The aim is to find the strain along [001] under uniaxial stress that brings the mean nearest-neighbour distance of BaSrTi2O6 (P4/mmm) to 2.152 Å within 0.001 Å, using PET-OMat-S calculations performed in UPET. The available runs are restricted to the settings -0.5, 0, +0.5 and +1 %.

The first run, at 0 %, gives 2.146 Å. It is known that stretching a crystal usually moves its atoms apart. With the present value too low, the appropriate next setting is +0.5 %, and it gives 2.149 Å. The last two results, joined by a straight line, reach the target at roughly +1.00 %. At +1 %, the nearest available setting, the result is 2.152 Å. This meets the target within the tolerance, and the search is concluded.